Share of H replaced by I and the mean nearest-neighbour distance of LiH (rock salt)

At which share of H replaced by I does LiH (rock salt) reach a mean nearest-neighbour distance of 2.8660 Å, to within 0.0400 Å? This is settled by PBEsol calculations run in VASP 6.6.1. Runs can be done at 0, 25, 50, 75 and 100 % only.

Starting point 25 % yields 2.4937 Å. That is too low, and one run does not show which way to move, so a second run goes at 0 %. It gives 1.9872 Å. The target should fall at about 43 %, going by a straight line through the last two runs. 50 % is the nearest available choice and gives 2.6570 Å. Fitting a straight line to the last pair of runs points to about 66 %. At 75 %, the nearest setting on offer, the result is 2.8515 Å. This meets the tolerance. Search finished.